Lattice parameter a of Nb (bcc) as a function of pressure

For Nb (bcc), the lattice parameter a is to be brought to 3.250 Å within 0.002 Å by choosing the pressure. Runs use PBEsol in Quantum ESPRESSO. Runs are possible only at 0, 2, 4, 6 and 8 GPa.

The search begins at 6 GPa, which gives 3.239 Å.

So far the result is too low. It is known that pressure usually shortens the lattice parameters. The search therefore moves to 4 GPa, which gives 3.250 Å. That is within the tolerance, so the search ends here.